Searching among crystals that contain caesium for a given Young's modulus

The question was which of 9 crystals that contain caesium would reach a Young's modulus of 27.96 GPa, to within 0.60 GPa. To answer it, the Young's modulus was calculated for one candidate after another with r2SCAN, using GPAW 26.7.0.

The following table gives the volume per atom of the candidates, which had been calculated earlier.

```
candidate                  volume per atom (Å³)
CsF (rock salt)                          27.400
Cs8TeSeS2 (C2/m)                         50.012
Cs2SnI6 (Fm-3m)                          46.156
CsPbI3 (P4/mbm)                          49.486
Cs2AgAsBr6 (Fm-3m)                       33.062
Cs2AgBiBr6 (Fm-3m)                       36.569
CsBr (P6_3/mmc)                          60.920
CsKMgSe2 (P-4m2)                         34.261
CsCdI3 (cubic perovskite)                42.780
```

Among crystals that contain caesium, a larger volume per atom had mostly come with a lower Young's modulus in earlier results, so this trend was followed when picking candidates. I started with CsKMgSe2, which gave 23.35 GPa. To bring the value up, a candidate with a smaller volume per atom was needed. The choice was CsF, at 27.400 Å³, and its result was 27.74 GPa. This was the crystal that was being looked for, so the search ended.